## Finding the pressure at which TaAl2 (P6_222) attains a chosen change in volume per atom

This section concerns the pressure needed for the change in volume per atom of TaAl2 (P6_222) to reach -6.4 %, within a tolerance of 0.4 %. I ran PBEsol calculations in GPAW 26.7.0 at successive settings. Calculations can be carried out only at the following settings: 4, 8, 12 and 16 GPa.

I started the search at 12 GPa, which gave -7.3 %. With the result below the target and no direction yet known, I tried 4 GPa next, which gave -2.8 %.

Since the results at 4 GPa and 12 GPa bracket the target, I chose 8 GPa, which lies between them. It gave -5.2 %. Neither 8 GPa nor 12 GPa brought the result within the tolerance, although these adjacent settings bracket the target of -6.4 %. The best of the two is 12 GPa, at -7.3 %. By linear interpolation, the target would be met at approximately 10.3 GPa.